# Searching crystals that contain iron for a chosen longitudinal speed of sound

This search goes through 14 crystals that contain iron to find a longitudinal speed of sound of 5.66 km/s, within 0.10 km/s. One candidate is calculated at a time, using SevenNet-l3i5 in SevenNet 0.13.0.

For each candidate, the mean nearest-neighbour distance is already known from previous calculations. The table lists these values.

| candidate | structure | mean nearest-neighbour distance (Å) |
|---|---|---|
| FeCoNi | Imm2 | 2.4620 |
| ScTaFeRu | P4mm | 2.6714 |
| FeRuS4 | P2/m | 2.2268 |
| FeCoNi3Pd3 | P-4m2 | 2.5678 |
| MnFePd6 | Fm-3m | 2.7581 |
| MnFe2Ni9 | P4/mmm | 2.4910 |
| MnFe2Ni5Pd4 | Pmm2 | 2.5440 |
| CrFeCo6Si8 | R3 | 2.3122 |
| HfFe2W | P4/mmm | 2.6286 |
| Fe3W | Fm-3m | 2.5395 |
| AlInFe2Co4 | P4/nmm | 2.4990 |
| Ba2Fe4Se3S3 | Amm2 | 2.3850 |
| FeNi3 | Cu3Au type | 2.5017 |
| Fe2Sn3Pb | Fmm2 | 2.7851 |

Previous results for crystals that contain iron suggest a link: a larger mean nearest-neighbour distance mostly comes with a lower longitudinal speed of sound. The choice of candidates follows this.

The first calculation, for CrFeCo6Si8, gives 6.73 km/s. The result is above the target. A crystal with a larger mean nearest-neighbour distance is next, MnFe2Ni9 at 2.4910 Å, and it gives 5.61 km/s. This crystal is the one that was looked for, and the search ends after two runs.